The target is an effective electron mass of 0.790 mₑ, within 0.050 mₑ, among 10 crystals of space group R-3m. Each candidate is calculated separately with PBE in VASP 6.6.1.

Earlier calculations give the band gap of each candidate:

```
candidate    band gap (eV)
Y2ScInN4              0.84
NaLiP2F12             7.12
KBiTe2                1.07
K4PdPtF12             1.62
K2NaAu3Sb2            0.87
Rb2CdSe2O6            3.50
Zr2HfGe2O10           1.71
AgSbF4                2.58
NaLi7O4               2.24
Li7AuO4               2.59
```

Among crystals of space group R-3m, a larger band gap mostly goes with a larger effective electron mass, according to earlier results. The search uses this. First comes Li7AuO4, which gives 1.604 mₑ. The value is too high, so KBiTe2 is tried next for its smaller band gap of 1.07 eV. It gives 0.146 mₑ. Linear estimate from the last two results: a band gap of about 1.74 eV. Next is Zr2HfGe2O10, nearest at 1.71 eV, giving 0.654 mₑ. The value is too low, so NaLi7O4 is tried next for its larger band gap of 2.24 eV. It gives 0.494 mₑ. The step to NaLi7O4 went away from the target despite the rule of thumb. Since the band gap is not all that counts, the search goes on. Since the value was too low, the next candidate had a larger band gap. This was AgSbF4, with a band gap of 2.58 eV, and it gave 0.766 mₑ. This is the crystal that was looked for, and the search ends.